Among 11 crystals of space group F-43m that contain tungsten, the task is to find one with a density of states near the Fermi level of 1.00 states/eV per atom, within 0.02 states/eV per atom. The density of states near the Fermi level is calculated with LDA in GPAW 26.7.0, one candidate at a time.

Previous calculations provide the mean nearest-neighbour distance for all candidates, summarised here.

| candidate | mean nearest-neighbour distance (Å) |
|---|---|
| TaRuWMo | 2.696 |
| WSiO4 | 1.661 |
| CsKWF6 | 2.177 |
| TiTaRuW | 2.685 |
| TiAlIrW | 2.643 |
| TaRuW2 | 2.704 |
| TaW2Mo | 2.728 |
| TiAlCuW | 2.632 |
| TaNbRuW | 2.718 |
| TaNbW2 | 2.753 |
| TiAlRuW | 2.639 |

Among crystals of space group F-43m that contain tungsten, a larger mean nearest-neighbour distance has mostly gone together with a lower density of states near the Fermi level in earlier results, and the search uses this to choose the next candidate.

First, TiAlRuW is calculated, giving 1.03 states/eV per atom.

The result is above the target. We therefore move to a crystal with a larger mean nearest-neighbour distance, namely TiTaRuW (2.685 Å), which gives 0.52 states/eV per atom.

That is too low. A candidate with a smaller mean nearest-neighbour distance is needed, so TiAlIrW (2.643 Å) comes next and gives 0.99 states/eV per atom.

The result lies within the tolerance, which makes this the crystal the search set out to find.